# Screening crystals of space group R-3 by band gap

To identify, among 13 crystals of space group R-3, a crystal with a band gap of 3.91 eV to within 0.20 eV, LDA calculations in CP2K 2026.2 are carried out for one candidate after another.

For each candidate the volume per atom has been computed before, and the results are set out here.

| candidate | volume per atom (Å³) |
|---|---|
| Sc2SnPbO6 | 13.6 |
| CaCdC2O6 | 11.5 |
| CrSiTe3 | 26.3 |
| YI3 | 39.1 |
| Y2SnPbO6 | 14.7 |
| La2ZrZnO6 | 12.8 |
| MgZrB2O6 | 9.7 |
| Si | 17.4 |
| Al3InO6 | 9.9 |
| NaBiO3 | 14.0 |
| CrSnTe3 | 28.2 |
| ZnSnO3 | 11.1 |
| La2SnPbO6 | 15.3 |

The choice is guided by earlier results for crystals of space group R-3, in which the band gap is mostly smaller where the volume per atom is larger.

1. First in line is YI3, with a calculated band gap of 2.45 eV.
2. Being too low, the result points towards a smaller volume per atom. The choice falls on CrSnTe3 (28.2 Å³), which gives 0.00 eV.
3. The result for CrSnTe3 has moved away from the target, contrary to the rule of thumb, so the volume per atom is evidently not all that matters. The search continues nonetheless. The next candidate, Al3InO6, has a smaller volume per atom, namely 9.9 Å³, since the last result was too low. Its value is 3.83 eV.

This is the crystal that was sought, and the search ends after three runs.